The density of SiO2 (C222_1) as a function of strain along [100] under uniaxial stress

This section follows a search for the strain along [100] under uniaxial stress at which the density of SiO2 (C222_1) equals 2.102 g/cm³ within 0.006 g/cm³, using PET-OMat-S in UPET 0.3.1. It is worth keeping in mind that the runs are limited to a fixed set of settings, namely -2, -1, 0, +1 and +2 %.

The first run, at 0 %, gives 2.128 g/cm³. Our current result is too high. We know from physics that stretching a crystal usually lowers its density. This points to +2 % as the next setting, and the calculation gives 2.073 g/cm³. Drawing a straight line through the last two results, we expect the target near +0.9 %. We run the closest available setting, +1 %, and obtain 2.102 g/cm³. The result therefore meets the target of 2.102 g/cm³ within the tolerance, and we end the search.